At what biaxial strain in its plane does the maximum zone-centre phonon frequency without LO shift of HfIN (single layer) reach 643.3 cm⁻¹, within 2.0 cm⁻¹? Calculations with PBEsol in GPAW answer this. Only -2, -1, 0, +1 and +2 % are open to calculation.

A first calculation at +2 % gives 660.3 cm⁻¹. The result is too high, and the first run sat at the edge of the range. So only one direction is left. Running +1 % gives 651.1 cm⁻¹.

By a linear estimate, the target lies at about +0.2 %. The closest available setting is 0 %, and it gives 642.3 cm⁻¹. That is within the tolerance, so no further run is needed. Total: three runs.